**Matching a wanted maximum zone-centre phonon frequency without LO shift within a set of crystals with the zinc-blende structure**

Calculations with PET-MAD-S 1.6+D3(BJ) in UPET were made one candidate at a time to find which of 10 crystals with the zinc-blende structure had a maximum zone-centre phonon frequency without LO shift of 506.20 cm⁻¹, with a tolerance of 10.00 cm⁻¹.

Earlier calculations had already given the volume per atom for every candidate. These values are collected below.

| candidate | volume per atom (Å³) |
|---|---|
| SnC | 15.94 |
| InP | 25.35 |
| AlN | 10.33 |
| BP | 11.55 |
| AlAs | 22.58 |
| ZnO | 11.67 |
| ScP | 25.55 |
| InAs | 27.99 |
| SiSn | 27.02 |
| AlSb | 29.11 |

In choosing among the candidates, use was made of earlier results for crystals with the zinc-blende structure: those with a larger volume per atom had mostly shown a lower maximum zone-centre phonon frequency without LO shift.

A first calculation, for SnC, gave a maximum zone-centre phonon frequency without LO shift of 551.03 cm⁻¹. The result exceeded the target, and a candidate with a larger volume per atom was chosen, InP at 25.35 Å³. This gave 297.30 cm⁻¹. Since the result was too low, the search moved to AlAs, a crystal with a smaller volume per atom of 22.58 Å³. Its value was 359.25 cm⁻¹. The search ended without a match. Taken together with the rule that had guided it, the results indicated that the desired crystal would have its volume per atom between 15.94 Å³ and 22.58 Å³, yet none of the candidates still untried fell within that range. The nearest value obtained was that of SnC, at 551.03 cm⁻¹.